This part looks for the biaxial strain in the (0001) plane that gives AlP (NiAs type) a mean nearest-neighbour distance of 2.508 Å, within 0.001 Å. All runs use PBEsol in VASP. Calculations are only available at the following settings: -0.5, 0, +0.5 and +1 %.

The starting point is 0 %, with a result of 2.514 Å.

So far the result is too high. We know that stretching a crystal usually moves its atoms apart, and that points the search toward −0.5 %. The run with −0.5 % gave 2.508 Å.

That falls within the tolerance, which finishes the search after two runs.